At what biaxial strain in its plane does the band gap of Bi2Te2Se (single layer) come to 0.80 eV, within 0.01 eV? Calculations with PBE+D3(BJ) in Quantum ESPRESSO answer this. Before these calculations, the structures were relaxed with PBE. Results are available solely for 0, +1, +2 and +3 %.

The first run, at 0 %, gives 1.01 eV. A value above the target at the outermost setting leaves settings on one side only. The next, +1 %, yields 0.94 eV. By a straight line through the two latest runs, the target lies at about +3.0 %, so +3 % is next, giving 0.80 eV. As this lies within the tolerance, no further runs are needed. The search took three runs.